This search looks for the share of Ba replaced by Sr at which Ba2ScNbO6 (P4/mmm) has a lattice parameter a of 4.110 Å, within 0.003 Å. Each run uses PBE in Quantum ESPRESSO. Runs are available only at 0, 25, 50, 75 and 100 %.

The first run, at 0 %, gives 4.141 Å. The starting setting was the most extreme one available. Its value exceeded the target. Settings on the far side do not exist, so the search moved the other way. With 25 %, the value is 4.124 Å.

The last two runs, joined by a straight line, point to about 46 %. The next run is at 50 %, the nearest setting. It gives 4.108 Å. The target of 4.110 Å is reached within the tolerance. The search ends here after three runs.